Setting the band gap of WMoO6 (Amm2) by adjusting the biaxial strain in the (001) plane

This page records a search for the biaxial strain in the (001) plane at which the band gap of WMoO6 (Amm2) comes to 1.102 eV, with a tolerance of 0.020 eV. All runs use PBEsol in the unnamed plane-wave code. We can run calculations at -2, -1, 0, +1 and +2 % and at no other settings.

At 0 %, the first value obtained is 1.328 eV. This is above the target. With only one point, the direction is not yet clear, so we try -1 % next, which gives 1.464 eV. Drawing a straight line through the last two results puts the target at roughly +1.7 %. We therefore run at +2 %, the closest setting available, and get 1.104 eV. This meets the target of 1.102 eV within the tolerance, so no further runs are needed.